For HfO2 (P2_1/c), the aim is a lattice parameter b of 5.1996 Å, within 0.0030 Å, and the share of Hf replaced by Zr needed for it is sought through calculations with PBEsol in VASP. Runs could be performed at 0, 25, 50, 75 and 100 % and at no other settings.

To begin with, a run at 0 % gives 5.1567 Å. With the first run placed at the extreme end of the range and its result too low, the search could only move in one direction. 50 % was therefore tried next, giving 5.1856 Å. On a straight line through the two latest results, the target falls at about 74 %, and the run at 75 %, the nearest available setting, gives 5.2010 Å. That result is within the tolerance, and no further runs were needed.